A crystal with a set mean nearest-neighbour distance, chosen from crystals of space group C2/m

The mean nearest-neighbour distance of 13 crystals of space group C2/m is calculated one by one with MACE-MPA-0 in MACE 0.3.16 until one comes within 0.05 Å of 1.91 Å.

The mean atomic mass of each candidate is already known and is listed below.

<table>
<tr><th>candidate</th><th>mean atomic mass (u)</th></tr>
<tr><td>KZr2BiO6</td><td>52.7</td></tr>
<tr><td>NbVNi6</td><td>62.0</td></tr>
<tr><td>ZrSiO4</td><td>30.6</td></tr>
<tr><td>LaNbSn2O6</td><td>56.5</td></tr>
<tr><td>Pb6Se5S</td><td>139.2</td></tr>
<tr><td>TlBiSeS</td><td>131.1</td></tr>
<tr><td>Sc2Ge3Te3Se3</td><td>84.3</td></tr>
<tr><td>WMo4</td><td>113.5</td></tr>
<tr><td>CdPb3Te4</td><td>155.6</td></tr>
<tr><td>HfNb5N6</td><td>60.6</td></tr>
<tr><td>Sr2HfSnO6</td><td>56.8</td></tr>
<tr><td>Al2Ni</td><td>37.6</td></tr>
<tr><td>BiS2</td><td>91.0</td></tr>
</table>

In earlier results for crystals of space group C2/m, a larger mean nearest-neighbour distance is mostly found together with a higher mean atomic mass. This helps in picking the next candidate. The first result is that of NbVNi6: 2.53 Å. With the value too high, a candidate with a lower mean atomic mass follows. ZrSiO4, whose mean atomic mass is 30.6 u, gives 1.76 Å. A straight line through the last two results puts the target at a mean atomic mass of about 36.7 u. Of the candidates left, Al2Ni comes nearest (37.6 u), and it gives 2.49 Å. Taken together, the results so far and the rule that guided the search place the mean atomic mass of the wanted crystal between 30.6 u and 37.6 u. None of the candidates still untried falls within that interval, so the search ends here after three runs. The closest result was that of ZrSiO4, at 1.76 Å.